The question addressed here is the share of Fe replaced by Pd needed for the volume per atom of FeCoNi (P3m1) to reach 11.64 Å³ within 0.07 Å³. It is answered by PBEsol calculations run in Quantum ESPRESSO. Calculations are available only at 0, 33.3, 66.7 and 100 %.

The search starts at 100 %, where the result is 12.04 Å³.
A value that is too high at the extreme setting of the range leaves only one direction open. The search continued with 66.7 % and obtained 11.61 Å³.
This meets the target 11.64 Å³ within the tolerance, and no further run is needed.